## Product of resistivity and mean free path of Sc (hcp) as a function of pressure

At which pressure does the product of resistivity and mean free path of Sc (hcp) reach 8.71 ×10⁻¹⁶ Ω m², within 0.04 ×10⁻¹⁶ Ω m²? Calculations with PBE in Quantum ESPRESSO 7.5 are used to find out. The available settings are limited to 0, 1.5, 3 and 4.5 GPa.

The search opens with a run at 4.5 GPa. The result is 8.45 ×10⁻¹⁶ Ω m².

Run one used an extreme setting, and its value was too low. That leaves settings on one side only, and 3 GPa comes next, giving 8.64 ×10⁻¹⁶ Ω m².

That moved in the right direction, though not far enough. Going on to 1.5 GPa gives 8.84 ×10⁻¹⁶ Ω m².

Between 1.5 GPa and 3 GPa, two adjacent settings, the result passes 8.71 ×10⁻¹⁶ Ω m², yet neither one lands within tolerance. The nearest is 3 GPa, giving 8.64 ×10⁻¹⁶ Ω m². A linear estimate places the crossing near 2.5 GPa.